### A target lattice parameter a among crystals with the rock-salt structure

The aim of this search is to find which of 12 crystals with the rock-salt structure has a lattice parameter a of 5.316 Å, within 0.060 Å. The lattice parameter a is calculated with rev-vdW-DF2 in CP2K 2026.2 for one candidate at a time.

Each candidate's mean atomic mass is known from the outset and is listed below.

\begin{tabular}{lr}
\hline
candidate & mean atomic mass (u) \\
\hline
AlN & 20.49 \\
YN & 51.46 \\
CsF & 75.95 \\
BaTe & 132.47 \\
GeS & 52.34 \\
NaH & 12.00 \\
LaN & 76.46 \\
LiCl & 21.20 \\
RbH & 43.24 \\
ScAs & 59.94 \\
HfN & 96.25 \\
ScN & 29.48 \\
\hline
\end{tabular}

Earlier results for crystals with the rock-salt structure indicate that a higher mean atomic mass mostly goes together with a larger lattice parameter a. The choice of candidates was based on this.

For YN, the first candidate, the lattice parameter a is 4.898 Å.

As this is below the target, the next candidate is LaN, whose mean atomic mass of 76.46 u is higher. Its calculation yields 5.312 Å.

This crystal therefore meets the target of 5.316 Å, and no further candidates need to be examined.